Calculations with r2SCAN+rVV10 in VASP 6.6.1 are used to find, among 8 crystals of space group P-4m2, a crystal whose band gap equals 3.13 eV to within 0.10 eV. Only one candidate is calculated at a time. Prior to these calculations, all structures had been relaxed with PBE.

The candidates are listed below together with their mean atomic masses, which are known in advance.

```
candidate   mean atomic mass (u)
La2GaNiSb4                 111.7
Al2GaInSb4                  90.7
GaAlN2                      31.2
SiGe3                       61.5
ZrHfTi2O8                   41.1
GaInN2                      53.1
Ga2SbAs                     84.0
Fe2Co3Ni3                   58.1
```

The choice of the next candidate was guided by earlier results for crystals of space group P-4m2, according to which the band gap mostly falls as the mean atomic mass rises.

Starting with Ga2SbAs, a value of 0.00 eV is obtained.

As the value falls short of the target, a candidate with a lower mean atomic mass is chosen, namely GaAlN2 (31.2 u), which yields 3.13 eV.

As this value lies within the tolerance of the target, the search among the crystals was concluded with this candidate.